**Screening crystals that contain aluminium by band gap**

Here the goal is a band gap of 1.983 eV, to within 0.100 eV, among 13 crystals that contain aluminium. I did the calculations one by one with r2SCAN in the unnamed code. Before these calculations, the geometries had already been relaxed with PBE.

I started from the mean atomic mass, which is known for all candidates:

| candidate | mean atomic mass (u) |
|---|---|
| Al2Sb6PN7 (Cm) | 57.1 |
| AlGa3In4O12 (R3) | 44.4 |
| Al2S3 (P6_1) | 30.0 |
| AlN (wurtzite) | 20.5 |
| AlGaIn3P3N2 (Cm) | 56.2 |
| Mg2Al3InO8 (Cm) | 26.6 |
| Al7Co4Cu3 (P3m1) | 43.9 |
| Mn2AlGa (Pmmm) | 51.6 |
| Al5Sb2As2P (Cm) | 55.9 |
| K2NaAlAs2 (Ibam) | 46.3 |
| Al4CoCu2Ir (Cmm2) | 60.8 |
| TiAl2CoCu2 (Amm2) | 48.0 |
| Al3In2BN6 (Cm) | 33.8 |

Among crystals that contain aluminium, a higher mean atomic mass has mostly gone with a smaller band gap in earlier results. I relied on that when picking candidates.

For K2NaAlAs2, my first candidate, the band gap is 1.519 eV. To bring the value up, Al7Co4Cu3 is chosen for its lower mean atomic mass (43.9 u). Result: 0.000 eV. That result for Al7Co4Cu3 goes against the trend, so the mean atomic mass alone doesn't decide it. I continued from this point. To bring the value up, Mg2Al3InO8 is chosen for its lower mean atomic mass (26.6 u). Result: 3.520 eV. The straight line through the last two points hits the target around a mean atomic mass of 34.2 u. Al3In2BN6 is closest among the rest, with 33.8 u, and gives 1.980 eV. This is the one, and the search ends here.